**Density of ZrTi3O8 (Cm) as a function of biaxial strain in the (100) plane**

Goal: find the biaxial strain in the (100) plane at which ZrTi3O8 (Cm) has a density of 3.985 g/cm³, within 0.008 g/cm³. We use PBE calculations in GPAW. The data set covers -3, -2, -1 and 0 % and no other settings.

The search begins at 0 %, with a result of 3.891 g/cm³.

So far the result is too low. We know that stretching a crystal usually lowers its density. This points to −2 %, which gives 3.970 g/cm³.

The direction is right, but the step was too small. A run at −3 % gives 4.011 g/cm³.

There is no setting within the tolerance. The target, 3.985 g/cm³, lies between the results for −3 % and −2 %. No other setting falls between these two. Of the two, −2 % is closer, with 3.970 g/cm³. A linear estimate for the target is about −2.4 %.